# How the band gap of CaAg2S2 (P-3m1) responds to pressure

We seek the pressure for which the band gap of CaAg2S2 (P-3m1) equals 2.27 eV within 0.01 eV. The calculations are done with evGW@r2SCAN using VASP. Structural relaxation was done separately, using HSE06. Runs were possible only at the settings 0, 5, 10 and 20 GPa.

The first run, at 20 GPa, gives 2.35 eV.

Since the first setting lies at one end of the range, a result that is too high leaves only one side open. The search moves to 5 GPa. This run gives 2.22 eV.

Fitting a straight line to the last two runs points to about 10.8 GPa. We take 10 GPa as the nearest option. The result is 2.27 eV.

This is close enough to the target value of 2.27 eV. The search therefore ends.